Our task is to find, among 9 crystals of space group C222, a crystal with a maximum zone-centre phonon frequency without LO shift of 315 cm⁻¹, within 40 cm⁻¹. Each candidate gets its own PET-MAD-S 1.6+D3(BJ) calculation in UPET.

Here is the mean atomic mass for all the candidates, known before we begin:

| candidate | mean atomic mass (u) |
|---|---|
| ZrHfF8 | 42 |
| Cd6Te4SeS | 108 |
| Al5InP6 | 36 |
| Si2GeO6 | 25 |
| Hg6Te4SeS | 152 |
| Si2SnO6 | 30 |
| ZrHf2TiO8 | 52 |
| Mg6Te4SeS | 64 |
| HfSi2O6 | 37 |

Earlier results for crystals of space group C222 show that those with a higher mean atomic mass mostly have a lower maximum zone-centre phonon frequency without LO shift. We use that to pick which candidate to try.

The first candidate is Si2SnO6, which gives 1171 cm⁻¹. Since we're above the target, we try Cd6Te4SeS, with its higher mean atomic mass of 108 u. It gives 241 cm⁻¹. Since we're below the target, we try Mg6Te4SeS, with its lower mean atomic mass of 64 u. It gives 329 cm⁻¹. Here we find it: this is the crystal we are after.